**Finding the biaxial strain in the (001) plane that gives ZrPtGe (half-Heusler) a chosen minimum direct gap**

For ZrPtGe (half-Heusler) I look for the biaxial strain in the (001) plane at which the minimum direct gap comes to 2.352 eV, within 0.010 eV, using HSE06 calculations in VASP. For the structures I relied on a prior relaxation with r2SCAN, a separate method from the one behind these numbers. The runs I have available cover -4.5, -3, -1.5 and 0 % and nothing in between.

The first run, at 0 %, gives 2.471 eV. My first run used a setting at one end of the range, and the value came out too high. That leaves settings on one side only, so I try -3 % next, which gives 2.347 eV. That is within the tolerance, so I stop here. An interpolation between the runs puts the exact value of 2.352 eV at about -2.88 %.